Calculations with r2SCAN+rVV10 in VASP 6.6.1 are made one candidate at a time, to find which of 9 crystals of space group R3m that contain arsenic has a band gap of 0.346 eV, within 0.040 eV. Structural relaxation was done beforehand, with PBEsol. For every candidate, the mean atomic mass is known in advance, as follows.

```json
[
  {"candidate": "Ga2SbAs", "mean atomic mass (u)": 84},
  {"candidate": "HgRuAs2", "mean atomic mass (u)": 113},
  {"candidate": "ScGaAsP", "mean atomic mass (u)": 55},
  {"candidate": "BeSnAs2", "mean atomic mass (u)": 69},
  {"candidate": "AlIn3As4", "mean atomic mass (u)": 84},
  {"candidate": "Ga2In2As3P", "mean atomic mass (u)": 78},
  {"candidate": "Ga3In2As5", "mean atomic mass (u)": 81},
  {"candidate": "Sn6BiAs", "mean atomic mass (u)": 125},
  {"candidate": "Al3Ga2AsP4", "mean atomic mass (u)": 42}
]
```

A useful pattern holds for crystals of space group R3m that contain arsenic in earlier results: a higher mean atomic mass mostly comes with a smaller band gap.

First up is Al3Ga2AsP4, with a result of 1.444 eV. Above the target, then. Next in line is HgRuAs2, chosen for its higher mean atomic mass of 113 u, and it gives 0.000 eV. Below the target, then. Next in line is Ga2SbAs, chosen for its lower mean atomic mass of 84 u, and it gives 0.000 eV. Since the value is below the target, BeSnAs2 follows, its mean atomic mass of 69 u being lower. It returns 0.336 eV. This crystal fits, and the search ends here.